## Choosing the biaxial strain in the (10-10) plane at which CaCdC2O6 (R-3) attains a required volume per atom

At which biaxial strain in the (10-10) plane does the volume per atom of CaCdC2O6 (R-3) reach 11.96 Å³, to within 0.01 Å³? Calculations with PBEsol in VASP are used to find out. Only the settings 0, +0.5, +1 and +1.5 % are available for calculation.

We begin at 0 %, which gives 11.84 Å³.

The current value is too low. It is known that stretching a crystal usually gives it more volume, so the appropriate next step is +1 %, for which the value is 11.96 Å³. The value lies inside the tolerance, so the search finishes with two runs.